The question here is at which biaxial strain in the (110) plane the maximum zone-centre phonon frequency without LO shift of Al2Au (antifluorite) reaches 264.1 cm⁻¹, within 0.7 cm⁻¹. We answer it with PBEsol calculations in the unnamed code. Only a fixed set of settings is available for runs, namely -0.8, 0, +0.8 and +1.6 %.

The first result, at -0.8 %, is 273.7 cm⁻¹. The first run already used the setting at one end of the range, and the result came out too high. That leaves only the settings on one side, so the next run uses +0.8 %, which gives 262.5 cm⁻¹. We now know the target is somewhere between -0.8 % and +0.8 %. A run at 0 % gives 264.2 cm⁻¹. With that, the result is inside the tolerance and no further runs are needed. For reference, interpolation between the runs gives about +0.047 % for exactly 264.1 cm⁻¹.